**A screen of crystals of space group Pmn2_1 that contain silicon by density of states near the Fermi level**

The question is which of 13 crystals of space group Pmn2_1 that contain silicon has a density of states near the Fermi level of 0.32 states/eV per atom, within 0.01 states/eV per atom. The density of states near the Fermi level is calculated with LDA in SIESTA 5.4.2, one candidate at a time. Geometries come from a separate, earlier relaxation with PBEsol. For all candidates, the mean atomic mass is available beforehand:

| candidate | mean atomic mass (u) |
|---|---|
| Pd2SiGe | 78 |
| ZrTiSi2 | 49 |
| TiMnSi2 | 40 |
| SnGeSiC | 58 |
| ZrNiSi2 | 52 |
| NbMnSi2 | 51 |
| ZrMnSi2 | 51 |
| HfMnSi2 | 72 |
| TiPtSi2 | 75 |
| TiSiN | 30 |
| CoNiSi2 | 43 |
| NiPdSi2 | 55 |
| Ni2SiGe | 55 |

The choice is guided by earlier results for crystals of space group Pmn2_1 that contain silicon: in these, a higher mean atomic mass mostly comes with a lower density of states near the Fermi level.

1. Calculation starts with ZrTiSi2, whose density of states near the Fermi level comes out at 0.29 states/eV per atom.
2. The next candidate, CoNiSi2, has a lower mean atomic mass of 43 u, chosen because the last result was too low. Its result is 0.32 states/eV per atom.

This is the crystal sought, and the search ends.